The task is to find the biaxial strain in the (11-20) plane that brings the density of Mo2AlN (P6_3/mmc) to 7.38 g/cm³, within 0.01 g/cm³. Each run is a PET-OMat-S calculation in UPET. Runs are available only at -1, 0, +1 and +2 %.

We begin at 0 %. The result is 7.52 g/cm³. So far the value is too high. We know that stretching a crystal usually lowers its density. The search therefore moves to +1 %. The result is 7.45 g/cm³. Fitting a straight line to the last two runs gives about +2.0 %. So the next run is at +2 %. It gives 7.38 g/cm³. This falls within the tolerance. No further runs are needed.